We look for a crystal among 10 crystals of three elements whose band gap is 3.75 eV, to within 0.20 eV. Each candidate is calculated in turn with LDA, using SIESTA 5.4.2. Structural relaxation had been done separately, with r2SCAN, prior to the calculations reported here. Each candidate's mean atomic mass, which is known beforehand, is given below.

```
candidate  structure  mean atomic mass (u)
Na3BiO4        I-42m                  42.7
RuMoN2          R-3m                  56.3
Sn2OF2      P4_2/nmc                  58.3
ZrGeO4        I4_1/a                  38.0
Li2SnF6         P321                  27.4
Ge3Sn3N8         P-6                  49.0
NbMo2N3       P6_322                  54.5
BaIrGe        P4/nmm                 134.1
TaNbRu6       P4/mmm                 110.0
Al3GaSb4         R3m                  79.7
```

The choice of candidates is guided by earlier results for crystals of three elements, in which a higher mean atomic mass mostly came with a smaller band gap.

A first calculation, for Al3GaSb4, yields 0.54 eV. To bring the value up, we go to a lower mean atomic mass. The candidate Li2SnF6, at 27.4 u, gives 5.16 eV. From a linear estimate through the last two results, the target lies near a mean atomic mass of 43.4 u. The closest remaining candidate is Na3BiO4, at 42.7 u, which gives 1.53 eV. Following a straight line through the last two results, the target should lie near a mean atomic mass of 33.3 u. The closest remaining candidate, ZrGeO4 at 38.0 u, gives 3.79 eV. This crystal is the one sought, and the search ends with four runs in total.